We ask at which biaxial strain in its plane the ionisation energy of Sn3Se2S4 (single layer) reaches 6.65 eV, within 0.01 eV, and answer this with r2SCAN calculations in VASP. It should be kept in mind that the calculations were restricted to 0, +0.75, +1.5 and +3 %.

We begin at 0 %, where the calculation yields 6.52 eV. With the extreme setting already giving too low a value, the search can only proceed in one direction. The next run therefore uses +1.5 %, and the value it gives is 6.64 eV. The value falls within the tolerance, and the search stops here, having used two runs.